The aim of this series of runs is to find the share of Zr replaced by Ti at which the lattice parameter a of Zr3HfO8 (P-4m2) reaches 3.5634 Å, within 0.0080 Å. Each run is a PBE calculation in the unnamed code. Runs can be carried out at 0, 33.3, 66.7 and 100 % and at no other settings.

The search begins at 100 %, where the result is 3.4481 Å. The search began at one end of the settings, where the result turned out too low. Only one direction was left open after that, and the following run, at 33.3 %, gave 3.5655 Å. With this the search was complete, since the result is within the tolerance. If the runs are interpolated, exactly 3.5634 Å is expected at about 34.5 %.